**A crystal with a set change in volume per atom among point defects in crystals that contain niobium**

Among 12 point defects in crystals that contain niobium, one with a change in volume per atom of 1.2 %, within 0.2 %, is sought. Each candidate gets a separate PBE+D3(BJ) calculation in VASP 6.6.1.

Earlier calculations give the distance to the site's neighbours of each candidate:

\begin{tabular}{lrrr}
\hline
candidate & crystal structure & defect & mean distance to neighbours (Å) \\
\hline
NbSnS4 & P-3m1 & Te-doped, cell of 24 atoms & 2.82 \\
NbMoSe4 & P-6m2 & 2.78\% As & 2.58 \\
NbW3Se4S4 & P3m1 & 8.33\% P & 2.44 \\
Nb2SeO3 & P3m1 & 25\% Ta, −3\% biaxial strain in the (0001) plane & 2.05 \\
NbW2MoSe8 & P-6m2 & P-doped, cell of 36 atoms & 2.42 \\
Nb2W2Se7S & Pm & As-doped, cell of 24 atoms & 2.61 \\
Ta3NbSe8 & P-6m2 & 12.5\% I & 2.80 \\
NbWS4 & P-6m2 & Bi-doped, cell of 24 atoms & 3.03 \\
NbWSe3S & P3m1 & 16.7\% Bi & 3.01 \\
Ta3NbS8 & C2/m & 12.5\% P & 2.47 \\
TiNbSn2S8 & P3m1 & Bi-doped, cell of 36 atoms & 2.68 \\
TaNbW2S8 & Pmm2 & Bi-doped, cell of 24 atoms & 2.66 \\
\hline
\end{tabular}

Earlier results for point defects in crystals that contain niobium show that a larger distance to the site's neighbours mostly goes with a larger change in volume per atom. This guides the choice.

The search starts with Nb2SeO3 with 25% Ta, which gives 0.2 %. This is too low, so the next candidate has a larger distance to the site's neighbours: P-doped NbW2MoSe8, at 2.42 Å. It gives -0.7 %. For P-doped NbW2MoSe8, the result moved away from the target. The distance to the site's neighbours is only a rough guide, and another candidate comes next. Since the result lies below the target, Bi-doped TiNbSn2S8 comes next, with a larger distance to the site's neighbours of 2.68 Å. Its value is 1.2 %. This crystal fits the target, and no further candidates are needed.